At what biaxial strain in its plane does the mean nearest-neighbour distance of BiTeI (single layer) come to 3.1467 Å within 0.0009 Å? I determined this with PBE calculations in GPAW. The available runs cover -0.75, 0, +0.75 and +1.5 % and nothing in between.

At -0.75 % the result is 3.1345 Å. At this point the value was too low, and it is known that stretching a crystal usually moves its atoms apart. Following that, I tried 0 %, which gave 3.1406 Å. Drawing a straight line through the last two results puts the target at about +0.75 %. At +0.75 %, the nearest setting I can use, the result is 3.1468 Å. This lies close enough to the target of 3.1467 Å, and I stopped after three runs.